### The minimum direct gap of crystals that contain gallium: picking a crystal that meets a target

Our goal is a crystal with a minimum direct gap of 2.35 eV, allowing 0.10 eV either way. There are 9 crystals that contain gallium to choose from, and each calculation, done with r2SCAN+D4 in VASP 6.6.1, covers one of them. The structures used here were relaxed beforehand with PBEsol.

The table below gives the mean atomic mass of each candidate, which is known beforehand.

| candidate | mean atomic mass (u) |
|---|---|
| AlGaIn2O6 (P-6m2) | 42.23 |
| LiGaO2 (R-3m) | 27.17 |
| GaIn3N4 (P6_3mc) | 58.78 |
| AlGaO3 (Pnma) | 28.94 |
| AlGa2P3 (I-4m2) | 43.23 |
| GaIn3N4 (P2/m) | 58.78 |
| AlGa2BN4 (P-42m) | 29.16 |
| Ga2AsP (R3m) | 61.34 |
| Al2GaInSb4 (Pmm2) | 90.69 |

This trend holds for crystals that contain gallium in earlier results: a higher mean atomic mass mostly comes with a smaller minimum direct gap. It helps us decide which candidate to try.

The first candidate is GaIn3N4 (P2/m). Its minimum direct gap comes out as 0.21 eV. This is too low, so a crystal with a lower mean atomic mass is chosen next: AlGa2BN4, with a mean atomic mass of 29.16 u. It gives 3.37 eV. From the last two results, a straight line points to a mean atomic mass of about 38.72 u. Among those left, AlGaIn2O6 is closest with 42.23 u. The calculation gives 2.78 eV. That's above the target. Next is AlGa2P3, whose mean atomic mass is higher at 43.23 u, and it gives 2.08 eV. The search ends without finding a suitable crystal. By our rule and the values computed so far, the mean atomic mass should lie between 42.23 u and 43.23 u, yet none of the remaining candidates falls there. The closest result was for AlGa2P3, which gave 2.08 eV.